### Search over share of As replaced by P for a target band gap in Al3AgAs2Te2 (P-4m2)

The following runs, performed with PBEsol in VASP, seek the share of As replaced by P that brings the band gap of Al3AgAs2Te2 (P-4m2) to 0.68 eV, with a tolerance of 0.02 eV. Calculations are available only at the following settings: 0, 25, 50, 75 and 100 %.

The initial setting is 0 %, and the corresponding result is 0.79 eV.

At the extreme setting used first, the value was too high. This leaves only the settings on one side to be tried. The run at 25 % gives 0.69 eV.

The deviation from the target is within the tolerance, and the search stops here.